Selection from crystals that contain lutetium by band gap

Among 10 crystals that contain lutetium, the aim is a band gap of 0.852 eV (tolerance 0.100 eV). Candidates are calculated one by one using WC in SIESTA 5.4.2. Prior relaxation of the structures used PBEsol.

The table lists each candidate with its known mean atomic mass.

```
candidate    structure  mean atomic mass (u)
LuBi         rock salt                   192
Lu2Sc2Si3        P-6m2                    75
Lu3TaO7         C222_1                    74
LaLuO3            P3m1                    72
LuScSi2O7           C2                    35
LuVO4           I4_1/a                    48
Lu2ScTaO7         Ama2                    63
LuSc2TaO7       C222_1                    51
LuSc5Ta2O14         C2                    45
LuTlTe2         I4/mcm                   159
```

For crystals that contain lutetium, a smaller band gap has mostly been found together with a higher mean atomic mass, and the selection relies on this.

1. For Lu3TaO7, the first candidate, the band gap comes out as 3.235 eV.
2. The value is too high. Next comes LuTlTe2, with a higher mean atomic mass of 159 u, giving 0.883 eV.

The search concludes with this crystal, which matches the target.